Out of 14 point defects in crystals that contain germanium, we want one whose maximum gap near the Fermi level comes to 1.1 eV, with a tolerance of 0.1 eV. The maximum gap near the Fermi level is computed with PBE in the unnamed code, one candidate after another.

Earlier calculations give the distance to the site's neighbours for each of the candidates, as listed below.

| candidate | crystal structure | defect | mean distance to neighbours (Å) |
|---|---|---|---|
| ZnCdGeSnO6 | R3 | Al-doped, cell of 40 atoms | 1.952 |
| CaHgGeSe3 | P-6 | In-doped, cell of 36 atoms | 2.531 |
| SiGeSnN4 | Pm | V-doped, cell of 28 atoms | 1.869 |
| Si3GeO8 | P2/m | Ga-doped, cell of 48 atoms | 1.948 |
| Si2GeN4 | Imma | S-doped, cell of 28 atoms | 2.235 |
| GeSnP4O14 | P1 | 25% Si | 1.629 |
| GeC | wurtzite | Al-doped, cell of 48 atoms | 2.015 |
| ScInSiGeO7 | P1 | F-doped, cell of 33 atoms | 1.825 |
| Li2GeO3 | Cmc2_1 | Si-doped, cell of 36 atoms | 1.664 |
| InGeBiTe4 | – | Zr-doped, sheet, cell of 28 atoms | 2.952 |
| SiGe3O8 | P2/m | In-doped, cell of 48 atoms | 2.104 |
| BaSr2MgGe2O8 | P-3m1 | N-doped, cell of 28 atoms | 1.808 |
| Ge4Te3S | Cm | Br-doped, cell of 32 atoms | 2.983 |
| HfGe5N8 | Pm | S-doped, cell of 28 atoms | 2.272 |

For point defects in crystals that contain germanium, earlier results suggest that the distance to the site's neighbours and the maximum gap near the Fermi level move in opposite directions: a larger distance to the site's neighbours mostly means a smaller maximum gap near the Fermi level. The choice of candidate follows this rule. The search begins with Ga-doped Si3GeO8. Its maximum gap near the Fermi level is 3.4 eV. The value is above the target, so we go to a larger distance to the site's neighbours. Zr-doped InGeBiTe4, with 2.952 Å, gives 0.3 eV. A straight line through the last two results puts the target at a distance to the site's neighbours of about 2.693 Å. Among the remaining candidates, In-doped CaHgGeSe3 comes nearest (2.531 Å), and it gives 0.6 eV. Too low. We pick S-doped HfGe5N8, whose distance to the site's neighbours is smaller at 2.272 Å, and obtain 0.9 eV. From a straight line through the last two results, the target should sit at a distance to the site's neighbours of about 2.099 Å. In-doped SiGe3O8, with 2.104 Å, is the nearest remaining candidate and gives 1.6 eV. Fitting a straight line to the last two results gives a distance to the site's neighbours of about 2.224 Å. The best match left is S-doped Si2GeN4 (2.235 Å), which comes out at 1.0 eV. This is the crystal we were looking for, so the search stops here.